Here I determine the biaxial strain in the (001) plane at which HfO2 (P4_2/nmc) reaches a band gap of 3.71 eV, within 0.04 eV, by calculation with AM05 in Elk. All structures were first relaxed with PBEsol, and I used them as they were. Runs are only possible at 0, +1.5, +3 and +4.5 %.

Starting at 0 %, I get 4.60 eV.
Starting from the extreme setting gave a value that is too high, so I move inward to +1.5 %. The result is 4.34 eV.
A linear estimate from the last two runs puts the target at about +5.1 %. I use the nearest setting, +4.5 %, and obtain 3.72 eV.
This is within the tolerance, so the search ends here after three runs.